# Screening crystals that contain gallium by minimum direct gap

I looked for one of 9 crystals that contain gallium with a minimum direct gap of 4.4 eV within 0.2 eV, calculating the candidates one by one with PBE in FLEUR. For guidance, the table below gives the known mean atomic mass of each candidate.

| candidate | structure | mean atomic mass (u) |
|---|---|---|
| GaIn2P3 | Imm2 | 65.4 |
| AlGaF6 | R-3 | 26.3 |
| AlGaSbAs | R3m | 73.3 |
| Sc2AlGaN4 | R3m | 30.3 |
| Ga2In3N5 | R-3m | 55.4 |
| YGaN2 | P-4m2 | 46.7 |
| GaAlAs2 | P-4m2 | 61.6 |
| GaBAs2 | P-4m2 | 57.6 |
| Al2GaInS6 | R3 | 43.1 |

Within crystals that contain gallium, earlier results point to a smaller minimum direct gap for those with a higher mean atomic mass in most cases, so I used that as a guide.

AlGaF6 was calculated first and gave a minimum direct gap of 5.8 eV. Too high, so I moved to a crystal with a higher mean atomic mass, namely Al2GaInS6 (43.1 u), which gave 1.5 eV. Drawing a straight line through the two latest results gives about 31.8 u for the mean atomic mass. Sc2AlGaN4, at 30.3 u, is the nearest of the remaining crystals, and its result was 1.5 eV. No luck, I'm sorry to say. The search is done, and whilst the results and the guiding rule suggest a mean atomic mass somewhere from 26.3 u to 30.3 u, there isn't an untried candidate within those bounds. Of everything tested, AlGaF6 came nearest, at 5.8 eV.